We ask what biaxial strain in its plane brings the ionisation energy of SnSe2 (single layer) to 5.837 eV, allowing a deviation of 0.008 eV. The answer is sought through calculations with RPBE in GPAW. Before these calculations were made, the structures had been relaxed with a different method, PBE. At our disposal are runs at the settings 0, +0.5, +1 and +2 % and at no others, and it is within this set that the answer has to be found.

At 0 %, the starting point, the result is 5.797 eV. Since the first run used a boundary setting and fell short of the target, there was no choice about the direction in which to proceed. The following run, with +0.5 %, gave 5.841 eV. The value is within the tolerance, so the search stops at this point. The setting that gives exactly 5.837 eV lies, by interpolation between the runs, at about +0.455 %.